The question addressed is which biaxial strain in the (001) plane brings the volume per atom of Li2PtH6 (Fm-3m) to 8.56 Å³, within 0.01 Å³. Answers are obtained from CHGNet 0.3.0 calculations carried out in the chgnet package. Calculations are available only at the following settings: 0, +1.2, +2.4 and +3.6 %.

The first run, at 0 %, gives 8.49 Å³. So far the value is too low. It is known that stretching a crystal usually gives it more volume. The search therefore moves to +1.2 %, and the result is 8.50 Å³. The previous step went the right way without going far enough. A run at +2.4 %, beyond it, yields 8.56 Å³. This value satisfies the tolerance, and the search therefore ends.